The question for NiAs (NiAs type) is this: at which biaxial strain in the (0001) plane does its maximum zone-centre phonon frequency without LO shift come to 272.2 cm⁻¹, within 2.0 cm⁻¹? Calculations with PBEsol in VASP will tell us. We should keep in mind that runs are possible only at -3, -2, -1 and 0 %.

Starting at 0 %, we obtain 295.4 cm⁻¹. The first run was made at one end of the range of settings, and its value came out too high. Only settings on one side of it are left to try, so we turn next to -2 %, which gives 273.0 cm⁻¹. That falls within the tolerance, so no further runs are needed, and the search is complete after two runs.